The question addressed here is which of 11 crystals that contain tellurium has a minimum direct gap of 2.08 eV, within 0.10 eV. The minimum direct gap is calculated with HSE06+D3 in VASP, one candidate at a time.

The table below gives, for each candidate, the mean nearest-neighbour distance from earlier calculations.

```
candidate          mean nearest-neighbour distance (Å)
Sc3SbTe4Se2 (Pm)                                2.7840
Te6H2C7 (P-1)                                   1.5715
Bi2Sb2Te3S3 (Pm)                                2.7494
SbAs3Te4Se2 (Pm)                                2.7626
TeH27C17 (P-1)                                  1.1350
TeH5C5N3 (P-1)                                  1.2069
As2Te2Se (R-3m)                                 2.7812
Bi6Te3Se4S2 (Cm)                                2.8797
Sb2Te2Se (C2/m)                                 2.9066
TeH2C10O2F4 (P-1)                               1.3249
Al2Bi2Te3S3 (Pm)                                2.6094
```

Within crystals that contain tellurium, earlier results show a smaller minimum direct gap mostly accompanying a larger mean nearest-neighbour distance, which guides the selection.

1. The first candidate is Sb2Te2Se, whose minimum direct gap comes out as 0.42 eV.
2. This is too low, so a crystal with a smaller mean nearest-neighbour distance is taken next: Te6H2C7, whose mean nearest-neighbour distance is 1.5715 Å. It gives 1.22 eV.
3. With the value too low, TeH5C5N3 is chosen next for its smaller mean nearest-neighbour distance of 1.2069 Å. Its result is 2.09 eV.

The search is complete, since this crystal meets the target, 2.08 eV.